### Band gap of ZrO2 (fluorite) as a function of pressure

Task: find the pressure that brings the band gap of ZrO2 (fluorite) to 3.408 eV (tolerance 0.005 eV). Method: LDA, program: SIESTA 5.4.2. The calculations are restricted to the settings 0, 3, 6, 9 and 12 GPa.

At 0 GPa, the first run yields 3.298 eV.
The first run lies at a limit of the range, and its result is too low. Only one direction is left. The run at 6 GPa gives 3.356 eV.
Fitting a straight line to the last two runs gives roughly 11.4 GPa. The closest setting is 12 GPa, where the value is 3.405 eV.
The result lies within the tolerance, and the search stops here, after three runs.